We search 16 crystals that contain potassium for one with a shear modulus of 64.30 GPa to within 3.00 GPa. Candidates are calculated one after another using MACE-MPA-0 in MACE 0.3.16. As a starting point, the table below gives the formation energy of each candidate, taken from earlier calculations.

| candidate | structure | formation energy (eV/atom) |
|---|---|---|
| KNbSO2 | P4mm | −2.0374 |
| KHf2AlO6 | Amm2 | −3.0190 |
| KZn4AsO3 | P-6m2 | −1.0610 |
| KHgAs3O6 | R3 | −1.2653 |
| K2TlBi3S6 | C2/m | −0.6897 |
| KBi2 | cubic Laves | −0.2776 |
| KLaZr2O6 | Fm-3m | −3.1885 |
| KZr2BiO6 | C2/m | −2.6212 |
| KSrTaNbO6 | F-43m | −2.8755 |
| KLi2AuO2 | Ama2 | −1.1870 |
| K6TaNbSe16 | C2 | −0.7251 |
| KScNb2O6 | Amm2 | −2.6435 |
| KScHf2O6 | Amm2 | −3.2793 |
| RbKSnI6 | Pc | −1.0319 |
| KNb2BiO6 | Fm-3m | −2.2032 |
| KScZr2O6 | Pmm2 | −3.1389 |

Earlier results for crystals that contain potassium show that those with a higher formation energy mostly have a lower shear modulus. This tendency guides the choice among the candidates. The first candidate is KHgAs3O6, with a shear modulus of 4.27 GPa. Since the result is too low, the next candidate should have a lower formation energy. We choose KScHf2O6, with −3.2793 eV/atom, and obtain 64.11 GPa. No further crystals need to be examined, since this one meets the target within the tolerance.